This search looks for the biaxial strain in the (001) plane that gives TiVO4 (Pmmm) a mean nearest-neighbour distance of 1.9353 Å, within 0.0008 Å. Each run is a calculation with PBE in VASP 6.6.1. The calculations could be run only at -1.5, -1, -0.5 and 0 %.

We start at 0 %. The result is 1.9399 Å.

The value stands too high at this point. Because stretching a crystal usually moves its atoms apart, the right move is clear. The search goes to -1 %. There it finds 1.9298 Å.

The last two runs define a straight line. It hits the target at roughly -0.46 %. At -0.5 %, the nearest setting, the value is 1.9349 Å.

That counts as a match for 1.9353 Å. The search stops after three runs.